Using PBE+D3(BJ) in the unnamed plane-wave code, I went through 11 sheets that contain tungsten one at a time to find one with an ionisation energy of 5.311 eV, allowing 0.030 eV.

I started from the mean nearest-neighbour distance values that earlier calculations had produced for the candidates:

| candidate | form | mean nearest-neighbour distance (Å) |
|---|---|---|
| WS2 | 3 layers | 2.409 |
| Cu2WS4 | single layer | 2.264 |
| W2MoS6 | single layer | 2.406 |
| WMo2S6 | single layer | 2.405 |
| W2Se3S | single layer | 2.471 |
| W4MoS10 | single layer | 2.408 |
| WMoS4 | 3 layers | 2.403 |
| TaNbWS6 | single layer | 2.440 |
| WTeSe | 2 layers | 2.605 |
| WMoSe4 | single layer | 2.532 |
| WSeS | single layer | 2.455 |

I relied on a trend seen in earlier results for sheets that contain tungsten: a larger mean nearest-neighbour distance mostly came with a lower ionisation energy. First I calculated WMoSe4. Its ionisation energy was 5.170 eV. The result fell short, so the next pick was W2Se3S, which has a smaller mean nearest-neighbour distance (2.471 Å). That gave 5.176 eV. The result was below the target, so the next candidate needed a smaller mean nearest-neighbour distance. I chose TaNbWS6 (2.440 Å), which gave 5.827 eV. Joining the last two results with a straight line gave about 2.465 Å for the mean nearest-neighbour distance needed. I picked WSeS (2.455 Å), the nearest one left, and got 5.313 eV. That was within the tolerance of the target, so this crystal was the one I was looking for.